The question is at which biaxial strain in the (010) plane the density of Ba2LaRuO6 (P-1) reaches 6.599 g/cm³, within 0.005 g/cm³. I answered it with HSE06 calculations in VASP 6.6.1. The settings available to me are -2.4, -1.6, -0.8 and 0 %, and nothing in between.

Starting at −2.4 %, I got 6.644 g/cm³.

Right now the value is too high. Since stretching a crystal usually lowers its density, I moved to −0.8 %. The value there is 6.557 g/cm³.

A straight line through the last two runs reaches the target at about −1.57 %. The nearest available setting is −1.6 %, which gives 6.600 g/cm³.

At −1.6 % I get 6.600 g/cm³, which is within tolerance. That ends the search after three runs.